Target: an effective electron mass of 0.31 mₑ within 0.01 mₑ, among 12 crystals that contain cadmium. Each candidate is calculated in turn with PBE in GPAW. Geometries come from a prior relaxation with PBEsol.

Earlier calculations give the following values of band gap for the candidates:

\begin{tabular}{lrr}
\hline
candidate & structure & band gap (eV) \\
\hline
MgCdGe2O6 & R3 & 2.5 \\
MgCdSe2 & R-3m & 0.6 \\
Be2Cd2Te3Se & C2 & 1.7 \\
ZnCd3HgSe5 & Cm & 0.3 \\
SrCdF4 & P4/mmm & 4.1 \\
ZnCdHg2S4 & Pm & 0.4 \\
ZnGa4CdO8 & F-43m & 2.1 \\
Al3InCd2Se8 & C2 & 1.8 \\
MgCdSe2 & P3m1 & 1.4 \\
MnCdSeS & Cm & 0.3 \\
ZnCdSeS & Pmm2 & 1.0 \\
MgZnCd2Te4 & P3m1 & 1.1 \\
\hline
\end{tabular}

Among crystals that contain cadmium, those with a larger band gap have mostly had a larger effective electron mass in earlier results, and the choice of candidates follows this.

1. The search starts with ZnCdHg2S4, whose effective electron mass comes out as 0.07 mₑ.
2. This is too low, so a crystal with a larger band gap comes next: MgCdGe2O6, with 2.5 eV. It gives 0.25 mₑ.
3. To bring the value up, SrCdF4 with a larger band gap (4.1 eV) is calculated next: 0.50 mₑ.

Band gap of the wanted crystal, as inferred from the results and the search rule: between 2.5 eV and 4.1 eV. No untried candidate lies in this range, so the search stops here. The closest value, 0.25 mₑ, belongs to MgCdGe2O6.